# Which of the crystals that contain carbon has the density we want

Here is how I searched the 12 crystals that contain carbon for one with a density of 4.704 g/cm³, to within 0.200 g/cm³. Each density was calculated separately with PET-OMat-S in UPET 0.3.1.

I started from the known mean atomic mass of each candidate, listed in the table below.

| candidate | structure | mean atomic mass (u) |
|---|---|---|
| Hf2TaW2C5 | C2/m | 96.6 |
| SnC4 | R3m | 33.4 |
| Hf5P4C | I4/m | 102.8 |
| TiTaCN | R3m | 63.7 |
| TiRu3CN3 | P3m1 | 50.6 |
| MgHfOs2C4 | P4mm | 78.9 |
| VMoSi2C4 | P3m1 | 31.4 |
| Ti4AlInC2 | P-6m2 | 44.7 |
| Zn3SiGe2C3S3 | P31c | 41.8 |
| ScCr5Sn2C2 | I4/mmm | 56.6 |
| Zr5HfCN5 | P3m1 | 59.7 |
| VMo7C4 | P3m1 | 64.2 |

Earlier results for crystals that contain carbon show that those with a higher mean atomic mass mostly have a higher density, and I used this to guide the choice.

1. To begin with I took Zr5HfCN5, which gave 8.117 g/cm³.
2. Since the result was above the target, I moved to SnC4, with a lower mean atomic mass of 33.4 u, and got 5.860 g/cm³.
3. To bring the value down, the next candidate needed a lower mean atomic mass, so I took VMoSi2C4 (31.4 u), which gave 4.614 g/cm³.

That makes this crystal the one being looked for, and the search stops here.